Finding the thickness of a film with (110) faces that gives BN (zinc blende) a chosen ionisation energy

Which thickness of a film with (110) faces gives BN (zinc blende) an ionisation energy of 6.738 eV, within 0.007 eV? Calculations with PBEsol, carried out in Quantum ESPRESSO, settle this. Runs can be carried out at 3.8, 8.9, 14 and 19.1 Å, and at no other setting.

The search begins at 19.1 Å, which yields 6.753 eV.

The opening run, at an outermost setting, returned a value above the target. All remaining candidates lie on one side of it. The search continues with 14 Å, which gives 6.736 eV.

This lies within the tolerance of the target, and the search ends.